The aim is to find the strain along [010] under uniaxial stress at which the transverse strain of ZnHgS2 (Cm) equals 0.5 % to within 0.1 %. Calculations were performed with LDA in SIESTA 5.4.2. Calculations are available only at -3, -1.5, +1.5 and +3 %.

At +1.5 %, the first calculation yields -0.5 %.

It is known that a crystal that is stretched in one direction usually shrinks across it. As the value so far is too low, the next run used -1.5 % and yielded 0.5 %. The deviation from the target of 0.5 % is within the tolerance, and the search ends after two runs.